The biaxial strain in the (001) plane at which the in-plane stress of AlGaN2O8 (C2) reaches -1.35 GPa, within 0.10 GPa, is sought. It is determined by calculations with PBE in VASP. Runs are limited to the following settings: -1.6, -0.8, +0.8 and +1.6 %.

The search is begun at -0.8 %, where -0.63 GPa is found.

The current value being too high, the next setting is taken on the side indicated by the fact that more stretching needs more tensile stress. At -1.6 %, -1.28 GPa is found.

Agreement with the target within the tolerance is reached, and the search is closed, two runs having been made.